Search over biaxial strain in the (100) plane for a target density of RbK5S6 (Amm2)

The target was a density of 2.22 g/cm³, within 0.01 g/cm³, for RbK5S6 (Amm2), to be reached by choosing the biaxial strain in the (100) plane. The calculations were done with r2SCAN+D4 in the unnamed code. The settings open to the runs were limited to -4.5, -3, -1.5 and 0 %.

The starting point was 0 %, where the value came out as 2.13 g/cm³.

At this point the result was too low. It is known that stretching a crystal usually lowers its density, so the search moved to −1.5 %. This gave 2.16 g/cm³.

From the last two runs, a linear estimate placed the target near −4.5 %. The closest setting that could be used was −4.5 %, where the value was 2.22 g/cm³.

The result matched the target of 2.22 g/cm³ within the tolerance, and no further runs were made.